Our search covers 9 films that contain bismuth. The target is an ionisation energy of 4.96 eV with a tolerance of 0.08 eV. Each step is one calculation with HSE06 in VASP 6.6.1. A different method, PBEsol, was used to relax the structures first. For every candidate, the band gap is already known from earlier calculations. Here they are.

| candidate | crystal structure | film | band gap (eV) |
|---|---|---|---|
| KMg3Tl2Bi3(100) | – | 7 Å, Tl at the surface | 0.6 |
| BaLiBi(11-20) | P-6m2 | 12.1 Å | 0.4 |
| Al2BiAs(11-20) | R3m | 8.5 Å | 1.2 |
| Al3InBi3As(010) | Cm | 4.4 Å | 1.8 |
| Na2BiSbS4(11-20) | – | 8 Å, Sb at the surface | 2.4 |
| Na3Bi(0001) | P6_3/mmc | 9.6 Å | 0.5 |
| Na2LiBi(10-10) | – | 9 Å, Li at the surface | 0.3 |
| Li3Bi(0001) | P6_3/mmc | 16.9 Å | 1.1 |
| La2Zn2BiSbO2(100) | – | 8 Å, Bi at the surface | 0.9 |

We can make use of earlier results for films that contain bismuth. In those, the band gap and the ionisation energy mostly rise together, so a larger band gap points to a higher ionisation energy.

We begin with Na3Bi(0001). Its ionisation energy comes out as 3.07 eV. Too low. To bring the value up, we move to a larger band gap. The next candidate is Al3InBi3As(010) with 1.8 eV, and it gives 5.12 eV. We are above the target, so the next crystal should have a smaller band gap. Al2BiAs(11-20) fits, with 1.2 eV, and gives 4.99 eV. The result lies within the tolerance, so we have found the crystal we wanted after three runs.